### Target minimum direct gap in crystals of four elements

This search looks for a minimum direct gap of 1.551 eV, within 0.100 eV, among 11 crystals of four elements. Each candidate is calculated in turn, using MS1 in VASP 6.6.1. The crystal structures were relaxed with HSE06 before these calculations.

Each candidate's mean atomic mass is already known. It is listed below.

| candidate | structure | mean atomic mass (u) |
|---|---|---|
| CdCu2SiTe4 | Ama2 | 97 |
| TiCu2HgS4 | I-42m | 63 |
| BaTiAl2O6 | R32 | 34 |
| BaZrAl2O6 | R32 | 38 |
| Zn2Cd2SeS3 | R3m | 66 |
| Mg2Zn2SeS3 | R3m | 44 |
| Zn2Hg2SeS3 | R3m | 88 |
| BaHfAl2O6 | R32 | 47 |
| ZrGe2SnO6 | P4/mmm | 45 |
| ZrSnPb2O6 | Pmm2 | 72 |
| Sr2ZrSnO6 | P4/mmm | 48 |

Among crystals of four elements, a higher mean atomic mass mostly goes with a smaller minimum direct gap. Earlier results show this, and the search uses it. Candidate 1 is Mg2Zn2SeS3, with a result of 2.348 eV. Above the target, so we move to a higher mean atomic mass. Zn2Cd2SeS3 has 66 u and gives 1.598 eV. This is the crystal the search looked for.